## Determination of the share of Cd replaced by Be at which CdSe (wurtzite) attains a specified lattice parameter a

This record addresses the following question: at which share of Cd replaced by Be does the lattice parameter a of CdSe (wurtzite) reach 4.261 Å, within 0.009 Å? The answer is determined by calculations with PBEsol in GPAW 26.7.0. Results exist for the settings 0, 5.56, 12.5 and 25 % only. Intermediate settings were not computed.

The run at 12.5 %, the first of the series, gives 4.202 Å. The value is too low, and a single point does not indicate the direction of change. A second run at 25 % gives 4.110 Å.

A straight line through the last two runs reaches the target at about 4.5 %. The nearest available setting is 5.56 %, which gives 4.255 Å. This value lies within the tolerance of the target, and the search stops after three runs.